Which of 16 crystals that contain ruthenium has a mean nearest-neighbour distance of 2.6914 Å, within 0.0200 Å? To find out, the mean nearest-neighbour distance is calculated with r2SCAN in GPAW 26.7.0 for one candidate at a time.

Before the search begins, the mean atomic mass is known for all candidates. The values are listed below.

```
candidate      structure  mean atomic mass (u)
Sc3RuC4             Immm                 35.50
RuSi               P2_13                 64.58
Sr2TiRuO6         P4/mmm                 42.02
RuSi           CsCl type                 64.58
TiTa2Ru3          P4/mmm                118.83
Li2AlRu            F-43m                 35.48
TiRu           CsCl type                 74.47
IrRu              P4/mmm                146.64
Al3Ni2Ru            Cmmm                 49.90
TaVRu2            P4/mmm                108.51
NiPtRu2             Pmmm                113.98
Ru2P        antifluorite                 77.70
HfNbRu4Si4        P4/mmm                 78.80
RuSe2             rutile                 86.34
HfRu           CsCl type                139.78
Al2RhRu               Pm                 64.49
```

To guide the choice, we rely on earlier results for crystals that contain ruthenium: in these, a higher mean atomic mass is mostly found together with a larger mean nearest-neighbour distance.

We begin with HfNbRu4Si4, whose mean nearest-neighbour distance comes out at 2.4752 Å. To raise the value, the next candidate is NiPtRu2, with a higher mean atomic mass, namely 113.98 u. Its result is 2.5265 Å. We are below the target, so a crystal with a higher mean atomic mass comes next. For HfRu, with 139.78 u, the value is 2.8015 Å. If the value changed linearly with the mean atomic mass, the target would lie at about 129.45 u. Of the candidates still open, TiTa2Ru3 (118.83 u) is the closest, and it gives 2.6988 Å. The search ends with TiTa2Ru3, whose value of 2.6988 Å meets the target after four runs.